At what strain along [100] under uniaxial stress does the transverse strain of TiTaNb5Ru7 (Amm2) reach -0.31 %, within 0.06 %? Calculations with PBE in the unnamed plane-wave code answer this. Only -2, -1, +1 and +2 % are open to calculation.

We start at +2 % and get -0.67 %.

The value so far is too low. Since a crystal that is stretched in one direction usually shrinks across it, the next setting is +1 %. It gives -0.32 %. The target is -0.31 %, and this result lies within the tolerance. We stop here.